Calculations with PBE in CP2K 2026.2 are used to identify which of 12 crystals that contain bromine has a formation energy of -0.34 eV/atom, to within 0.05 eV/atom. They are done one candidate at a time.

Earlier calculations give the mean nearest-neighbour distance for each candidate, as shown below.

```
candidate            mean nearest-neighbour distance (Å)
Cs2Pb2IBr5 (I4/mmm)                               3.2850
K2SnPbBr6 (P4/mmm)                                3.2023
LiNiBrO6 (P312)                                   1.8997
CsPbIBr2 (Pmmm)                                   3.2866
K2WBr3Cl3 (Fmm2)                                  2.7011
K2PtBr6 (Fm-3m)                                   2.7846
Ag4Br3Cl (Pm-3m)                                  2.8891
Ca2PbBr6 (P-3m1)                                  3.1014
LiCuIBr (R3m)                                     2.5657
SrCaAsBr (P4/mmm)                                 3.0796
KS3Br (R3m)                                       2.5437
Rb2Sn2H5Br (P4/mmm)                               2.4633
```

Among crystals that contain bromine, a larger mean nearest-neighbour distance has mostly been found together with a lower formation energy in earlier results. The search makes use of this. For Rb2Sn2H5Br, taken first, the result is -0.13 eV/atom. Since the value lies above the target, LiCuIBr follows, with its larger mean nearest-neighbour distance of 2.5657 Å. It yields -0.82 eV/atom. The last two results indicate, by a linear estimate, a mean nearest-neighbour distance of roughly 2.4945 Å. Among those left, KS3Br with 2.5437 Å is nearest, and its result is -0.33 eV/atom. This agrees with the target of -0.34 eV/atom within the tolerance, which identifies the crystal sought after three runs.